Selection among crystals of space group C2/m by formation energy

We sought, among 13 crystals of space group C2/m, one with a formation energy of -1.9583 eV/atom, within 0.0600 eV/atom. The formation energy was calculated for one candidate at a time, using MACE-MPA-0 in MACE 0.3.16. Earlier calculations provide the mean nearest-neighbour distance for every candidate, as given below.

```json
[
  {"candidate": "TiTaSi4", "mean nearest-neighbour distance (Å)": 2.4940},
  {"candidate": "Li2CO3", "mean nearest-neighbour distance (Å)": 1.5600},
  {"candidate": "Sr2CN2Cl2", "mean nearest-neighbour distance (Å)": 2.1450},
  {"candidate": "Bi4AsBrO4", "mean nearest-neighbour distance (Å)": 2.4559},
  {"candidate": "Al2GaAg3O6", "mean nearest-neighbour distance (Å)": 1.9994},
  {"candidate": "HfMo3N4", "mean nearest-neighbour distance (Å)": 2.1976},
  {"candidate": "Hf4VCr2N7", "mean nearest-neighbour distance (Å)": 2.1479},
  {"candidate": "KHgSe", "mean nearest-neighbour distance (Å)": 2.9653},
  {"candidate": "LuAlO3", "mean nearest-neighbour distance (Å)": 1.9551},
  {"candidate": "Sc5AlN6", "mean nearest-neighbour distance (Å)": 2.1955},
  {"candidate": "Al6GaInN8", "mean nearest-neighbour distance (Å)": 2.0235},
  {"candidate": "NbMo7", "mean nearest-neighbour distance (Å)": 2.7390},
  {"candidate": "Nb2S5", "mean nearest-neighbour distance (Å)": 2.3315}
]
```

Earlier results for crystals of space group C2/m show that those with a larger mean nearest-neighbour distance mostly have a higher formation energy, and this trend guided the choice of candidates.

Starting with Bi4AsBrO4, we obtain a formation energy of -1.0115 eV/atom. Being too high, the value calls for a smaller mean nearest-neighbour distance. For Al6GaInN8, with 2.0235 Å, the result is -0.8189 eV/atom. The result for Al6GaInN8 moved away from the target, contrary to the rule of thumb, so the mean nearest-neighbour distance is evidently not the only factor. The search continues. With the value above the target, we turned to Li2CO3, whose mean nearest-neighbour distance is smaller at 1.5600 Å, giving -1.9527 eV/atom. With this result within the tolerance, the crystal meets the target of -1.9583 eV/atom, and no further candidates were examined.